**Search among crystals that contain carbon for a target mean nearest-neighbour distance**

Calculations with MACE-MPA-0 in MACE 0.3.16 are run on 12 crystals that contain carbon, one after the other, until one has a mean nearest-neighbour distance of 2.509 Å within 0.020 Å. We already have the mean atomic mass for every candidate, as follows.

| candidate | mean atomic mass (u) |
|---|---|
| TiCrC2 (P4/mmm) | 30.97 |
| YNiBC (P4/nmm) | 42.61 |
| HfSiC2 (R3m) | 57.65 |
| Si2Pb3C (I-4m2) | 114.96 |
| NbW3C4 (P4/mmm) | 86.56 |
| MoC (zinc blende) | 53.98 |
| CrW2MoC4 (Pmm2) | 70.46 |
| Zr3CN2 (I4/mmm) | 52.28 |
| TiVC2 (P4/mmm) | 30.71 |
| TaWCN (R3m) | 97.70 |
| SiC (P3m1) | 20.05 |
| CdSiTeC (P3m1) | 70.03 |

In earlier results for crystals that contain carbon, mean atomic mass and mean nearest-neighbour distance mostly rise together. We pick candidates with this in mind.

The search begins with TiVC2. The calculated mean nearest-neighbour distance is 2.116 Å. This is too low. A crystal with a higher mean atomic mass is next: NbW3C4, with 86.56 u. It gives 2.146 Å. To bring the value up, a crystal with a higher mean atomic mass is chosen. This is Si2Pb3C (114.96 u), which gives 2.522 Å. This crystal is the one that was looked for.